### Selecting from crystals of two elements by longitudinal speed of sound

Calculations with rev-vdW-DF2 in CP2K were made, one candidate at a time, to find which of 13 crystals of two elements reached a longitudinal speed of sound of 4.07 km/s, within 0.20 km/s. Before the search, the mean nearest-neighbour distance of every candidate was available from earlier work, and these values were tabulated as follows.

\begin{tabular}{lrr}
\hline
candidate & structure & mean nearest-neighbour distance (Å) \\
\hline
LuPd3 & Cu3Au type & 2.866 \\
PbTe & rock salt & 3.301 \\
WO3 & ReO3 type & 1.900 \\
Ag3Au & Cu3Au type & 2.910 \\
BP & zinc blende & 1.963 \\
NbP & I4\_1md & 2.540 \\
PtGe2 & Pnnm & 2.536 \\
CsSr4 & R-3m & 4.276 \\
Pd3Sn & Cu3Au type & 2.864 \\
YPd3 & Cu3Au type & 2.902 \\
GeSe & R3m & 2.692 \\
NbAs & I4\_1md & 2.640 \\
NbN & WC type & 2.238 \\
\hline
\end{tabular}

For crystals of two elements, a larger mean nearest-neighbour distance had mostly coincided with a lower longitudinal speed of sound in earlier results, so candidates were selected with this in mind. For the first candidate, NbN, the calculation gave a longitudinal speed of sound of 8.66 km/s. This was too high, so a crystal with a larger mean nearest-neighbour distance was tried next: PbTe, with a mean nearest-neighbour distance of 3.301 Å. It gave 3.07 km/s. A straight line through the last two results gave about 3.111 Å for the mean nearest-neighbour distance at the target. The candidate left closest to this was Ag3Au, at 2.910 Å, and it gave 3.56 km/s. A linear estimate from the last two results put the target near a mean nearest-neighbour distance of 2.503 Å. The closest remaining candidate was PtGe2 (2.536 Å), which gave 4.09 km/s. This crystal met the target within the tolerance, which concluded the search after four runs.